Searching crystals of space group R-3c for a given effective electron mass

The question is which of 15 crystals of space group R-3c has an effective electron mass of 1.7 mₑ, within 0.1 mₑ. The effective electron mass is calculated for one candidate at a time with PBE in CP2K 2026.2.

The table below lists the band gap of each candidate, as known from earlier calculations.

```
candidate  band gap (eV)
GaBiO3               2.2
Rb4PbCl6             4.3
MgSiO3               3.6
Cs4PbCl6             4.2
LiZn3SbO6            1.2
ScInO3               1.9
LuYO3                3.1
Cs6I4O               1.7
CdCO3                2.6
Ag3BO3               0.9
Sc2O3                4.1
Y2O3                 4.5
LaAlO3               4.0
Sr3CdPtO6            1.9
Mg4PdO6              1.9
```

Among crystals of space group R-3c, the earlier results show a trend: a larger band gap mostly comes with a larger effective electron mass. This tells us where to look.

For the first calculation I took LiZn3SbO6. The result is 0.2 mₑ. Too low, so the next choice is Rb4PbCl6, whose band gap is larger at 4.3 eV. The result is 2.2 mₑ. From a straight line through the two most recent results, the target should sit at a band gap of about 3.5 eV. The best match left is MgSiO3 at 3.6 eV, giving 0.4 mₑ. Drawing a straight line through the last two points, the target corresponds to a band gap near 4.1 eV. The nearest remaining crystal is Sc2O3 (4.1 eV), which gives 1.7 mₑ. With this result the crystal counts as a match for 1.7 mₑ, and no further candidates need to be checked.